This search looks for the pressure that gives TiSe2 (CdI2 type) a density of 5.71 g/cm³. The tolerance is 0.01 g/cm³. Each run uses LDA in CP2K 2026.2. Only 0, 0.5, 1, 1.5 and 2 GPa can be used. Other settings are not available for runs.

A first calculation at 0 GPa gives 5.67 g/cm³. So far the result is too low. Since pressure raises the density, the search moves to 0.5 GPa. That run gives 5.73 g/cm³. Settings 0 GPa and 0.5 GPa are adjacent. One result lies above 5.71 g/cm³ and the other below. Neither falls within the tolerance. The search stops here. The nearest result is 5.73 g/cm³, from 0.5 GPa. A straight-line estimate for the target is about 0.33 GPa.